Here the goal is a shear modulus of 71.11 GPa, to within 3.00 GPa, among 12 crystals of space group P31m. I did the calculations one by one with MACE-MPA-0 in MACE 0.3.16. Earlier calculations give the mean nearest-neighbour distance of each candidate, listed in the table below.

| candidate | mean nearest-neighbour distance (Å) |
|---|---|
| Ta5SiC6 | 2.0326 |
| Mg2Zn9SnO12 | 2.0121 |
| YSc3Ga3In2P9 | 2.6105 |
| ZnBe3Cd2Te3Se3 | 2.4061 |
| Na2SeO | 2.1176 |
| Na2TeO | 2.1796 |
| Al3B3SbP2N3 | 1.7934 |
| Mg3Si2GeP6 | 2.3070 |
| Ga6PN5 | 2.0061 |
| Na2SO | 2.0495 |
| B6P5N | 1.8428 |
| Si3Ge2PbC6 | 1.9668 |

Earlier results for crystals of space group P31m suggest that the shear modulus is mostly lower when the mean nearest-neighbour distance is larger. That guided my choice.

1. The first run, on YSc3Ga3In2P9, gives 35.94 GPa.
2. That is too low. The next candidate has a smaller mean nearest-neighbour distance. It is Mg3Si2GeP6, at 2.3070 Å, and it gives 15.76 GPa.
3. That result for Mg3Si2GeP6 goes against the trend, so the mean nearest-neighbour distance alone doesn't decide it. I continued from this point. To bring the value up, B6P5N is chosen for its smaller mean nearest-neighbour distance (1.8428 Å). Result: 96.45 GPa.
4. A straight line through the last two results puts the target at a mean nearest-neighbour distance of about 1.9886 Å. Of the candidates left, Ga6PN5 comes nearest with 2.0061 Å, and it gives 70.48 GPa.

Ga6PN5 meets the target with 70.48 GPa, after four runs.